The task is to find which of 8 crystals of space group R32 has a volume per atom of 19.2 Å³, within 0.5 Å³. The volume per atom is calculated for one candidate at a time with PBE in the unnamed code. The known mean atomic mass of the candidates is as follows.

| candidate | mean atomic mass (u) |
|---|---|
| Si3Sn4 | 79.9 |
| Ti5Si | 44.6 |
| ZrC3 | 31.8 |
| Be | 9.0 |
| HfB3N | 45.0 |
| Si5Ge2 | 40.8 |
| Zr2S3 | 55.7 |
| P | 31.0 |

Among crystals of space group R32, a higher mean atomic mass mostly goes with a larger volume per atom, according to earlier results. This guides the choice of candidates. Calculation of Si3Sn4 comes first and gives 23.7 Å³. With the value too high, Si5Ge2 follows, with a lower mean atomic mass of 40.8 u. It yields 23.3 Å³. Too high. The next candidate, Be, has a lower mean atomic mass of 9.0 u and gives 8.2 Å³. Drawing a straight line through the last two results places the target near a mean atomic mass of 32.2 u. Next is ZrC3 (31.8 u), which gives 11.3 Å³. Result of the search: no match. Over four runs, the computed values together with the search rule have placed the expected mean atomic mass between 31.8 u and 40.8 u, and no untried candidate is in that range. The closest value obtained is 23.3 Å³ for Si5Ge2.